## Finding the biaxial strain in the (0001) plane that gives MgZnO2 (R3m) a chosen strain normal to the plane

Our task is to find the biaxial strain in the (0001) plane for which the strain normal to the plane of MgZnO2 (R3m) comes to -1.1 %, allowing a deviation of 0.1 %. The calculations are done with PET-MAD-S 1.6 in UPET 0.3.1. The available settings are -1.6, -0.8, +0.8 and +1.6 %. Any answer therefore has to be one of these values.

At +0.8 %, the starting point, the calculation yields -0.6 %.

The result so far is too high. Since a crystal that is stretched in a plane usually gets thinner across it, the next setting should lie on the side that corrects this, so we ran +1.6 %, which gave -1.1 %. The value is within the tolerance, which completes the search after two runs.